Finding the pressure that gives HfPbSO2 (P4/mmm) a set lattice parameter a

The task: find the pressure that gives HfPbSO2 (P4/mmm) a lattice parameter a of 4.0424 Å, within 0.0030 Å. We calculate with PBEsol in Quantum ESPRESSO 7.5. We can run the calculation only at 0, 2.5, 5, 7.5 and 10 GPa.

We start at 10 GPa. The result is 4.0255 Å. Physics points the way here: pressure usually shortens the lattice parameters. With the value too low, we pick 5 GPa. The result is 4.0581 Å.

The linear estimate from the last two runs is about 7.4 GPa. The nearest setting we can use is 7.5 GPa. The result is 4.0414 Å. This lies within the tolerance of the target, so the search ends.